The aim is to find the pressure at which the volume per atom of MnFeNi6 (P4/mmm) reaches 10.528 Å³, within 0.020 Å³. Calculations with PBEsol in VASP are used to answer this. The choice is limited to 0, 2, 4 and 8 GPa, because runs were possible only at these settings.

A first run at 8 GPa results in 10.347 Å³. Up to this point the value was too low. It is known that pressure lowers the volume per atom, so the search moved to 2 GPa and obtained 10.619 Å³. A straight line through the last two runs reaches the target at about 4.0 GPa. The nearest available setting is 4 GPa, which gives 10.524 Å³. This is within the tolerance, so the search ended after three runs.

The runs described so far are summarised below in the order in which they were made.

\begin{tabular}{lr}
\hline
pressure (GPa) & volume per atom (Å³) \\
\hline
8 & 10.347 \\
2 & 10.619 \\
4 & 10.524 \\
\hline
\end{tabular}